### The biaxial strain in the (001) plane at which SiS2 (I-42d) reaches the target density

For SiS2 (I-42d), the density is to be brought to 2.368 g/cm³, within 0.006 g/cm³, by varying the biaxial strain in the (001) plane. Calculations with PBEsol in GPAW 26.7.0 supply the values. The accessible settings are limited to -4.5, -3, -1.5 and 0 %.

Run one is made at 0 % and gives 2.357 g/cm³.

The current result is too low, and stretching a crystal usually lowers its density. This points to −3 % as the next setting. The run there gives 2.421 g/cm³.

The target lies between the results at −3 % and 0 %. The next run, at −1.5 %, gives 2.388 g/cm³.

The target of 2.368 g/cm³ falls between the results of the neighbouring settings −1.5 % and 0 %. Both results lie outside the tolerance, so no setting is found. Of the two, 0 % comes closest, with 2.357 g/cm³. Interpolating linearly gives about −0.5 %.